### InSe (single layer): finding the biaxial strain in its plane that gives the wanted ionisation energy

Goal: an ionisation energy of 5.808 eV for InSe (single layer), within 0.007 eV, by adjusting the biaxial strain in its plane. Calculations: PBE, GPAW. The only settings available for runs are 0, +1, +2 and +3 %.

At 0 % the result is 5.947 eV. The next run uses +2 % and gives 5.851 eV. I chose it because the first run, made at the extreme setting, gave a result that was too high, so only settings on one side were left. By a straight line through the two latest results the target lies at about +2.9 %. At +3 %, the closest available, I get 5.812 eV. With 5.812 eV at +3 %, the target of 5.808 eV is met. I needed three runs.